At which strain along [001] under uniaxial stress does the density of states at the Fermi level of VRuO4 (Cmmm) come to 0.559 states/eV per atom, within 0.009 states/eV per atom? This was determined from PBE calculations in Quantum ESPRESSO. Within this study, runs can be made at -2.4, -1.2, 0, +1.2 and +2.4 % and at no other setting.

Our initial setting of 0 % gives 0.635 states/eV per atom. To establish a direction after this too-high value, we calculated at +2.4 %, obtaining 0.734 states/eV per atom.

At -2.4 %, the setting closest to the linear estimate of -1.8 %, the result is 0.560 states/eV per atom. This lies within the tolerance, and the search for 0.559 states/eV per atom ended after three runs.